Screening crystals that contain oxygen for a target elastic constant C44

We looked for a crystal with an elastic constant C44 of 52.04 GPa, give or take 4.00 GPa, among 13 crystals that contain oxygen. Candidates were calculated one by one with MACE-MPA-0 in MACE.

Earlier calculations have already provided the formation energy for all candidates. They are:

```
candidate,formation energy (eV/atom)
BaCaNb2O6 (P4/mmm),-2.86
CdSnO3 (R3m),-1.36
Al6C3O2 (R-3m),-0.76
Zr2Hf2SnO10 (R-3m),-3.16
Ba2AlOsO6 (Fm-3m),-2.38
AlInO3 (R3c),-2.39
Ca3SnO (Pm-3m),-1.69
Y2CuO4 (I4/mmm),-2.81
HfO2 (rutile),-3.71
BaCu2B2O6 (I4/mcm),-2.04
NdYO3 (P3m1),-3.56
Ba2ZrHfO6 (P4/mmm),-3.45
Ba2SrNb3O9 (P-3m1),-2.91
```

For crystals that contain oxygen, earlier results point to a rule: a higher formation energy usually means a lower elastic constant C44. That guides the choice of candidates.

The first candidate is NdYO3, with an elastic constant C44 of 69.62 GPa. Too high. We move to a higher formation energy and try Zr2Hf2SnO10 (−3.16 eV/atom), which gives 166.81 GPa. Zr2Hf2SnO10 didn't behave as the rule of thumb suggests, and the result drifted from the target. Other factors besides the formation energy matter here, and we keep going. Since that is too high, we pick Al6C3O2, whose formation energy is higher at −0.76 eV/atom. Its result is 51.68 GPa. That matches the target of 52.04 GPa, so the search ends here.